In this exercise, we search 10 crystals that contain iron for one with a Fermi velocity of 3.924 ×10⁵ m/s, to within 0.060 ×10⁵ m/s. Each candidate is calculated separately with r2SCAN+rVV10 in VASP.

The table below lists the mean nearest-neighbour distance for each candidate, taken from earlier calculations.

```
candidate,structure,mean nearest-neighbour distance (Å)
FeNi,WC type,2.488
MnFePt2,I-4m2,2.646
FeCoPCl,Pmm2,2.159
FeCl2,R-3m,2.450
ZnFeSe2,P-4m2,2.492
FeCoPI,Pmm2,2.229
Fe2CoPd,P3m1,2.511
FeCo2Ni,C2/m,2.457
FeNi3,Cu3Au type,2.478
FeCoPBr,Pmm2,2.188
```

For crystals that contain iron, a larger mean nearest-neighbour distance mostly goes with a higher Fermi velocity, according to earlier results. This helps us decide which candidate to try. For ZnFeSe2, our first candidate, the calculation gives 2.349 ×10⁵ m/s. Too low. Next is MnFePt2, whose mean nearest-neighbour distance is larger, at 2.646 Å. Its result is 4.657 ×10⁵ m/s. We need a lower result, which points to a smaller mean nearest-neighbour distance. Fe2CoPd, with 2.511 Å, gives 3.789 ×10⁵ m/s. This is where the search stops without a match. Going by the results so far and the rule we used to pick candidates, the crystal we want should have a mean nearest-neighbour distance between 2.511 Å and 2.646 Å. None of the untried candidates falls in that window. The closest we got was Fe2CoPd, with 3.789 ×10⁵ m/s.